Calculations with rigid-ion Morse in LAMMPS serve to determine the pressure at which Si2GeO6 (C222) reaches a mean nearest-neighbour distance of 1.608 Å, within 0.001 Å. The accessible settings are limited to 0, 2, 4, 6 and 8 GPa, and no intermediate values can be run.

Starting at 0 GPa, the result is 1.615 Å. So far the result is too high, and pressure usually brings the atoms closer together. This points to 4 GPa as the next setting, which yields 1.602 Å. Using a straight line through the last two runs, the estimate is about 2.2 GPa. The nearest setting, 2 GPa, yields 1.608 Å. This is within the tolerance of the target, and the search ends.